### Crystals of four elements with a specified effective electron mass

Problem: which of 11 crystals of four elements has an effective electron mass of 0.250 mₑ within 0.020 mₑ? The effective electron mass is calculated one candidate at a time with WC in Quantum ESPRESSO 7.5. Crystal structures were relaxed beforehand with PBEsol. Values of band gap for the candidates, from earlier calculations:

```
candidate	structure	band gap (eV)
Ba2ZrTiO6	P4mm	2.45
Mg2HfSiO6	Cc	4.55
RbKTc2O8	I-4	3.54
Cd5HgSe3S3	Cm	0.36
AlGa2As2P	I-4m2	1.21
Mg2GeSnO6	R3	3.15
Ba2TiPbO6	P4mm	1.07
Zn4TeSe2S	Pm	0.73
Sr2ZrPbO6	P4/mmm	0.74
Mg2ZnCdO4	Pm	1.38
LiGeBO4	I-4	4.63
```

Earlier results for crystals of four elements show that those with a larger band gap mostly have a larger effective electron mass. This guides the choice of the next candidate.

Calculation begins with Ba2ZrTiO6, which gives 0.598 mₑ. The result exceeds the target. The next candidate has a smaller band gap: Mg2ZnCdO4 (1.38 eV), giving 0.242 mₑ. This crystal is the one sought, and the search ends after two runs.